Using PBEsol in VASP 6.6.1, we looked for the biaxial strain in the (001) plane at which the strain normal to the plane of CoNiB2 (Amm2) equals −1.7 % to within 0.2 %. The settings open to us are -3, -1.5, +1.5 and +3 %, and no runs are possible in between.

At −1.5 %, the first calculation yields 1.3 %. Our current value is too high. Physics points the way here: a crystal that is stretched in a plane usually gets thinner across it. Following that, we moved to +1.5 % and obtained −1.1 %. The change was in the right direction but not large enough, so the next run at +3 % goes further and gives −2.1 %. The target of −1.7 % lies between the results for +1.5 % and +3 %, two neighbouring settings, and neither is close enough to count. The search therefore ends with +3 % as the closest setting, at −2.1 %. Linear interpolation between the two results suggests the target would be reached at about +2.4 %.

Taken together, the calculations above make up the following sequence of runs.

| strain (%) | normal strain (%) |
|---|---|
| −1.5 | 1.3 |
| 1.5 | −1.1 |
| 3 | −2.1 |